# Finding the thickness of a film with (11-20) faces that gives InAlN2 (R3m) a chosen mean nearest-neighbour distance

The aim here is to find the thickness of a film with (11-20) faces that gives InAlN2 (R3m) a mean nearest-neighbour distance of 1.910 Å within 0.001 Å. All calculations were done with CHGNet 0.3.0 in the chgnet package. Only 4.9, 6.6, 8.2 and 9.9 Å can be used as settings.

A first run at 9.9 Å results in 1.936 Å. First run: an extreme setting, and the value is too high. There is nothing further out in that direction, so the search moves the other way. 6.6 Å gives 1.918 Å. That moved the result toward the target without reaching it, so the next run was further along, at 4.9 Å. It yields 1.910 Å. This is within the tolerance of the target, so I stopped the search here.